## Finding the share of In replaced by Pb that gives InO (I4/mmm) a chosen distance to the site's neighbours

Let us ask at what share of In replaced by Pb the distance to the site's neighbours of InO (I4/mmm) equals 2.2794 Å, allowing a tolerance of 0.0060 Å. The answer comes from calculations with PBEsol, made in the unnamed code. We are restricted to the settings 0, 5.56, 10 and 25 %, since these are the only ones for which calculations can be run.

A first calculation at 25 % yields 2.3052 Å. The first run used a setting at one end of the available range, and its value came out too high. Only the settings on one side of it therefore remain, and the next is 5.56 %, which gives 2.2775 Å. That is within the tolerance, and the search stops here. Exactly 2.2794 Å would lie, by interpolation between the runs, at about 6.89 %.